Which of 9 crystals that contain lead has a mean nearest-neighbour distance of 3.059 Å, within 0.030 Å? We calculate the mean nearest-neighbour distance for one candidate at a time with HISS in the unnamed plane-wave code.

The candidates and their known mean atomic mass are as follows.

\begin{tabular}{lr}
\hline
candidate & mean atomic mass (u) \\
\hline
MgBePb2As4 (I-4) & 93 \\
CdAg2PbTeS3 (Cm) & 95 \\
SiPbP2 (I-42d) & 74 \\
SnPb3Te4 (C2/m) & 156 \\
Sn2Pb3S5 (R-3m) & 102 \\
Pb2TeSe (Pmmm) & 155 \\
BaPb2 (Pnma) & 184 \\
CoSnPb (Ima2) & 128 \\
V6SnPb (Pm-3) & 79 \\
\hline
\end{tabular}

A guide for crystals that contain lead: when the mean atomic mass is higher, the mean nearest-neighbour distance is mostly larger. Earlier results show this.

We start with MgBePb2As4, which gives 2.421 Å.

The result falls short of the target, so a higher mean atomic mass is needed. SnPb3Te4 has 156 u and gives 3.207 Å.

A linear estimate from the last two points gives a mean atomic mass of about 144 u. Of those left, Pb2TeSe comes nearest, with 155 u. It gives 3.116 Å.

The value is too high. Next comes CoSnPb, whose mean atomic mass is lower, at 128 u. It gives 2.698 Å.

This search found nothing. The target was 3.059 Å. Read with the search rule, the results so far put the mean atomic mass of the wanted crystal between 128 u and 155 u. No remaining candidate has a mean atomic mass in that range. The nearest result was 3.116 Å, for Pb2TeSe.